**Which of the crystals that contain germanium has the wanted density?**

Here it is shown how one of 9 crystals that contain germanium can be found with a density within 0.100 g/cm³ of 6.854 g/cm³. Each calculation is made with PBE in VASP 6.6.1 and covers a single candidate.

The mean atomic mass of each candidate is already known and is listed in the following table.

| candidate | mean atomic mass (u) |
|---|---|
| W3Ge (P6_3/mmc) | 156.04 |
| Ge2N (P4_2/nmc) | 53.09 |
| GaGe2Se (P-3m1) | 73.49 |
| Si2Ge (Imma) | 42.93 |
| GeSn2 (P3m1) | 103.35 |
| PdGe4 (Cmmm) | 79.39 |
| MgGeSe3 (R-3c) | 66.77 |
| SiGe2N (P6/mmm) | 46.84 |
| Ge2As3 (P4/mmm) | 74.01 |

For crystals that contain germanium, the mean atomic mass and the density have mostly risen together in earlier results: a higher mean atomic mass went with a higher density. The next candidate is chosen on this basis.

The calculation is first made for Ge2N, giving 5.479 g/cm³. A higher mean atomic mass should bring the value up, so MgGeSe3 is chosen, with 66.77 u. Its result is 4.744 g/cm³. The result for MgGeSe3 has moved away from the target, against the rule of thumb. So mean atomic mass is not all that counts, and the search is continued. A higher mean atomic mass should bring the value up, so PdGe4 is chosen, with 79.39 u. Its result is 6.862 g/cm³. Since the result is close enough to the target, 6.854 g/cm³, this crystal is taken as the answer.